## Picking a crystal from the crystals of space group Cm by its band gap

Using HSE06 in VASP, I compute the band gap of one candidate after another among 11 crystals of space group Cm until one is at 2.0 eV to within 0.1 eV. Geometries: relaxed earlier with r2SCAN, then kept fixed for these calculations.

I list the known mean atomic mass of every candidate here:

| candidate | mean atomic mass (u) |
|---|---|
| Al4As3P | 45.46 |
| AlIn2BiAs2 | 102.57 |
| MgZrS3 | 42.34 |
| GeSb2Te2S2 | 90.78 |
| ScGaIn2N4 | 50.04 |
| Ga4As3P | 66.83 |
| In4As3P | 89.38 |
| In2Cd3SnO8 | 58.11 |
| Al4GaAs5 | 55.23 |
| Sc2TiSnO7 | 33.50 |
| Si3Ge2Sn | 58.04 |

From what I have seen before for crystals of space group Cm, the band gap tends to fall as the mean atomic mass rises. I pick candidates on that basis. For In2Cd3SnO8, the first candidate, the result is 1.5 eV. That falls short, so I went to a lower mean atomic mass with ScGaIn2N4 (50.04 u): 2.1 eV. This is within tolerance, so the search ends here after two runs.